Which of 13 crystals with the half-Heusler structure that contain bismuth has a shear modulus of 57 GPa, within 2 GPa? We answer this by calculating one candidate at a time with PET-OMAD-S in UPET 0.3.1. The table below lists the mean nearest-neighbour distance of each candidate, known from earlier calculations.

```
candidate  mean nearest-neighbour distance (Å)
InNiBi                                    2.75
MgPdBi                                    2.78
YNiBi                                     2.77
InAuBi                                    2.93
CaAuBi                                    2.96
NbFeBi                                    2.60
MgAgBi                                    2.87
LiCdBi                                    2.94
MgCuBi                                    2.74
YPtBi                                     2.88
ScNiBi                                    2.67
ZrCoBi                                    2.66
MgNiBi                                    2.68
```

For crystals with the half-Heusler structure that contain bismuth, earlier results indicate that the shear modulus is mostly lower when the mean nearest-neighbour distance is larger. The next candidate is chosen with this in mind.

For YNiBi, the first candidate, the shear modulus is 53 GPa.

We are below the target and go to a smaller mean nearest-neighbour distance: the calculation for InNiBi, with a mean nearest-neighbour distance of 2.75 Å, yields 31 GPa.

Contrary to the rule of thumb, InNiBi took us further from the target. The mean nearest-neighbour distance evidently does not decide everything, and the search goes on. We are below the target and go to a smaller mean nearest-neighbour distance: the calculation for NbFeBi, with a mean nearest-neighbour distance of 2.60 Å, yields 58 GPa.

This value matches the target of 57 GPa, so the crystal is the one sought, and we stop here.